Screening crystals of space group Pmm2 for a given formation energy

Using MACE-MPA-0 in MACE 0.3.16, calculate the formation energy of 12 crystals of space group Pmm2 one by one until one comes to −3.289 eV/atom within 0.100 eV/atom. The candidates and their mean nearest-neighbour distances, known from earlier runs:

| candidate | mean nearest-neighbour distance (Å) |
|---|---|
| Ca2ScTaO6 | 2.035 |
| LaScO3 | 2.187 |
| Fe2Ni4PdPt | 2.548 |
| NiCu2Ir | 2.563 |
| NbPb2BiO6 | 2.095 |
| TiAl3 | 2.787 |
| Rh5Re3 | 2.683 |
| InBSbP | 2.230 |
| CeAuBiSb | 3.105 |
| ZrHfTi2Si4 | 2.630 |
| Ag3Sb | 2.978 |
| HfTiNb2N4 | 2.188 |

Within crystals of space group Pmm2, earlier results suggest that a larger mean nearest-neighbour distance mostly means a higher formation energy. Candidates picked with that in mind. Started with InBSbP. Its formation energy comes out at 0.098 eV/atom. Too high, so next a crystal with a smaller mean nearest-neighbour distance: NbPb2BiO6 (mean nearest-neighbour distance 2.095 Å), which gives −1.766 eV/atom. Result above target. Next candidate Ca2ScTaO6, whose mean nearest-neighbour distance of 2.035 Å is smaller. It gives −3.230 eV/atom. This crystal meets the target of −3.289 eV/atom. Search ended after three runs.